At which strain along [111] under uniaxial stress does the band gap of BaZrO3 (cubic perovskite) reach 3.761 eV, within 0.007 eV? This section answers the question with r2SCAN calculations in Quantum ESPRESSO. Before these calculations, the structures had been relaxed with another method, LDA. The set of allowed settings is limited to 0, +0.8, +1.6 and +2.4 %.

The search begins with a run at 0 %, which gives 3.853 eV. The first run was made at an extreme setting, and the result was above the target. This leaves settings on one side only. We therefore try +1.6 % next and obtain 3.763 eV. Since this is close enough to 3.761 eV, the search is complete.